**Selecting from crystals that contain phosphorus by their minimum direct gap**

Among 10 crystals that contain phosphorus, which one reaches a minimum direct gap of 7.70 eV within 0.20 eV? The minimum direct gap is calculated for a single candidate at a time, using PBEsol0 in VASP. The calculations start from structures that had already been relaxed with PBEsol.

The mean atomic mass of each candidate is already known and is listed below.

| candidate | structure | mean atomic mass (u) |
|---|---|---|
| Ga4InP5 | I-4 | 54.86 |
| AlP | zinc blende | 28.98 |
| AlGaP2O8 | C2 | 23.89 |
| Ga5SbAs2P2 | I-4m2 | 68.22 |
| AlGaP2Se8 | C2 | 65.87 |
| Al3AsPN | P3m1 | 33.47 |
| Si3GeP4SeO | P1 | 37.58 |
| In5Sb3AsP | R3m | 104.53 |
| OsP2 | Pnnm | 84.06 |
| AlGaP2S8 | C2 | 34.59 |

To choose the next candidate, we rely on a trend seen in earlier results for crystals that contain phosphorus: a higher mean atomic mass mostly comes with a smaller minimum direct gap.

We start with Al3AsPN, which gives 0.42 eV.

That is too low, so next comes a crystal with a lower mean atomic mass: AlGaP2O8, whose mean atomic mass is 23.89 u. It gives 7.60 eV.

Its value matches the target of 7.70 eV within the tolerance, so this is the crystal the search was meant to find.